### A crystal of required elastic constant C33, sought among crystals of space group P3m1

Which of 13 crystals of space group P3m1 has an elastic constant C33 of 272 GPa, within 8 GPa? The elastic constant C33 is calculated for one candidate at a time with SevenNet-0 in SevenNet. The volume per atom of each candidate is known from earlier calculations and is listed below.

```
candidate   volume per atom (Å³)
AlBPN                       11.6
AlBSbN                      14.0
Ge7Pb                       26.3
InAgAuPd                    21.3
NiCu2Pt                     12.8
LiGa2AgO4                   12.7
AlGaSbP                     24.6
MnCdTe2                     34.2
Al3NiPt                     15.1
Mg4Zn3NiO8                  12.2
MgCuO2                      11.9
CoNiCu                      11.3
AlBAsN                      12.6
```

For crystals of space group P3m1, earlier calculations indicate that the elastic constant C33 is mostly lower where the volume per atom is larger. The selection of candidates follows this trend. The search begins with Al3NiPt, which gives 239 GPa. With the result below the target, MgCuO2 follows, having a volume per atom of 11.9 Å³, which is smaller. Its result is 110 GPa. MgCuO2 does not follow the expected tendency: its result moves away from the target, so factors other than the volume per atom play a part. With the result below the target, CoNiCu follows, having a volume per atom of 11.3 Å³, which is smaller. Its result is 271 GPa. The result falls within the tolerance of the target, so this is the crystal being sought.